# Ge4TeSe2S (Pm): adjusting strain along [100] under uniaxial stress to reach a wanted uniaxial stress

To see at which strain along [100] under uniaxial stress Ge4TeSe2S (Pm) attains a uniaxial stress of −0.150 GPa, within 0.030 GPa, we run a sequence of calculations with rev-vdW-DF2 in VASP. The calculations are limited to a fixed set of settings, namely -1.5, -0.75, +0.75 and +1.5 %, and no values in between are available.

Starting at −1.5 %, we find −0.303 GPa. The value so far is too low. Since more stretching needs more tensile stress, the next setting should lie on the side this indicates, and so we take +0.75 %, which gives 0.161 GPa. A straight line through the last two runs reaches the target at about −0.76 %. The nearest available setting is −0.75 %, and it gives −0.142 GPa. That lies within the tolerance of the target, so the search ends here.